There are 10 crystals that contain carbon to choose from. We want one with a product of resistivity and mean free path of 16.98 ×10⁻¹⁶ Ω m², give or take 0.40 ×10⁻¹⁶ Ω m². We calculate one candidate at a time with r2SCAN in the unnamed code.

For each candidate, the volume per atom is already known from earlier calculations. The table shows these values.

| candidate | volume per atom (Å³) |
|---|---|
| VWC2 (Pmm2) | 9.84 |
| TaC2 (P6/mmm) | 9.14 |
| Hf2TiC2N (P3m1) | 11.49 |
| Nb2MoCN2 (I4/mmm) | 10.74 |
| HfTi2C2N (I4mm) | 10.78 |
| ZrNbC2 (P4/mmm) | 12.09 |
| NbWC2 (Pmm2) | 10.97 |
| Hf2TiCN2 (P-3m1) | 11.22 |
| HfNbC2 (R-3m) | 11.81 |
| TiWC (I-4m2) | 12.85 |

For crystals that contain carbon, earlier results show that the volume per atom and the product of resistivity and mean free path mostly rise together. So a larger volume per atom points to a larger product of resistivity and mean free path. I chose candidates with this in mind.

First we calculate TaC2. It gives 4.64 ×10⁻¹⁶ Ω m². This is too low. So we pick a crystal with a larger volume per atom: TiWC, with 12.85 Å³. It gives 16.83 ×10⁻¹⁶ Ω m². That matches the target of 16.98 ×10⁻¹⁶ Ω m² within the tolerance. The search ends with this crystal.